# Screening crystals that contain hydrogen for a wanted density of states near the Fermi level

Among 12 crystals that contain hydrogen, we search for one with a density of states near the Fermi level of 0.44 states/eV per atom within 0.02 states/eV per atom, calculating each candidate separately with rev-vdW-DF2 in VASP.

The table below lists the volume per atom of every candidate, taken from earlier calculations.

```json
[
  {"candidate": "CoH2O2 (P-3m1)", "volume per atom (Å³)": 7.7},
  {"candidate": "HfH2 (I4/mmm)", "volume per atom (Å³)": 8.6},
  {"candidate": "MgNiSn2H6 (Amm2)", "volume per atom (Å³)": 12.3},
  {"candidate": "HS (wurtzite)", "volume per atom (Å³)": 13.2},
  {"candidate": "MgCuSn2H6 (Amm2)", "volume per atom (Å³)": 13.7},
  {"candidate": "CdHgH2F2 (Cmmm)", "volume per atom (Å³)": 14.2},
  {"candidate": "GeH4 (Cmcm)", "volume per atom (Å³)": 8.9},
  {"candidate": "GaAuH4 (Cmmm)", "volume per atom (Å³)": 11.5},
  {"candidate": "TiH2 (rutile)", "volume per atom (Å³)": 8.1},
  {"candidate": "WPH (P-6m2)", "volume per atom (Å³)": 11.3},
  {"candidate": "FeAgH4 (Cmmm)", "volume per atom (Å³)": 8.3},
  {"candidate": "TiH2 (I4/mmm)", "volume per atom (Å³)": 7.1}
]
```

For crystals that contain hydrogen, earlier results show that a larger volume per atom mostly goes with a lower density of states near the Fermi level, and the choice of candidates followed this trend. The first calculation, for GeH4, gives 0.14 states/eV per atom. This is too low, so a crystal with a smaller volume per atom is next: CoH2O2, whose volume per atom is 7.7 Å³. It gives 0.92 states/eV per atom. From a straight line through the last two results, the target should lie at a volume per atom of about 8.4 Å³. FeAgH4, at 8.3 Å³, is the nearest of those left and gives 0.52 states/eV per atom. A straight line through the last two results suggests a volume per atom near 8.4 Å³. Of those remaining, HfH2 (8.6 Å³) is closest, and it gives 0.17 states/eV per atom. The target was 0.44 states/eV per atom. Judging by the results and the guiding rule, this requires a volume per atom from 8.3 Å³ to 8.6 Å³. No candidate left to try has a value in this window, so the search stops. The nearest value found was 0.52 states/eV per atom, for FeAgH4.